Adjusting the pressure to set the volume per atom of ZrHfGe2O8 (I-4)

For ZrHfGe2O8 (I-4), the aim was to find the pressure at which the volume per atom came to 10.473 Å³, to within 0.020 Å³. This was done by calculations with PBE, using GPAW. Calculations could be performed at 0, 2.5, 5 and 10 GPa, and at these settings alone.

At 0 GPa, the first calculation yielded 10.702 Å³. The current result was too high. As pressure lowers the volume per atom, the setting was moved to 5 GPa, where the value came out at 10.462 Å³. This lay within the tolerance of the target, and the search ended there after two runs.